**Density of crystals of two elements: selection of a candidate**

Among 14 crystals of two elements, one with a density of 8.029 g/cm³ within 0.200 g/cm³ is sought. Each candidate is calculated separately using PBE+D3(BJ) in CP2K.

Each candidate is listed below with its known mean atomic mass.

```
candidate  structure  mean atomic mass (u)
In2S3             Cc                  65.2
AuPb4           Ccce                 205.2
ZnTe        wurtzite                  96.5
SiO2        I4_1/amd                  20.0
SrH2        fluorite                  29.9
GeSn        wurtzite                  95.7
AlAs        wurtzite                  51.0
InAs        wurtzite                  94.9
In3Ag2         P-3m1                 112.0
InN        NiAs type                  64.4
BN          wurtzite                  12.4
SnSe2      CdI2 type                  92.2
InAs       rock salt                  94.9
SnC         wurtzite                  65.4
```

The choice was guided by earlier results for crystals of two elements, in which a higher mean atomic mass mostly comes with a higher density.

The first calculation is for AlAs and gives 3.717 g/cm³.

The value is under the target. Next is In3Ag2, whose mean atomic mass is higher, at 112.0 u. The result is 8.104 g/cm³.

With this result the search is complete: this crystal is the one required.